# Finding the right share of As replaced by P for a chosen Young's modulus in AlGa3SbAs3 (Pmm2)

We want the share of As replaced by P at which AlGa3SbAs3 (Pmm2) has a Young's modulus of 93 GPa, to within 1 GPa, and we find it with PET-OMat-S calculations in UPET. The choice is limited to the settings that can actually be calculated, namely 0, 33.3, 66.7 and 100 %.

A first calculation at 66.7 % yields 97 GPa. It is too high so far, but one run alone cannot tell us which way to move. A second run at 33.3 % gives 94 GPa. This meets the target of 93 GPa within the tolerance, so no further runs are needed. In all, the search took two runs.